The density of MgNi3C (Pm-3m) is to be brought to 6.633 g/cm³, with a tolerance of 0.010 g/cm³, by varying the biaxial strain in the (001) plane. All values are obtained from PBEsol calculations in VASP. The settings at which a calculation may be performed are restricted to -2.4, -1.6, -0.8 and 0 %.

First, the calculation is carried out at 0 %. The result is 6.563 g/cm³. The next setting is fixed by the observation that stretching a crystal usually lowers its density. As the present value is too low, the run is made at -0.8 %. It gives 6.634 g/cm³. This value is accepted, as it lies within the tolerance of the target. If the results are interpolated, exactly 6.633 g/cm³ is expected at about -0.789 %.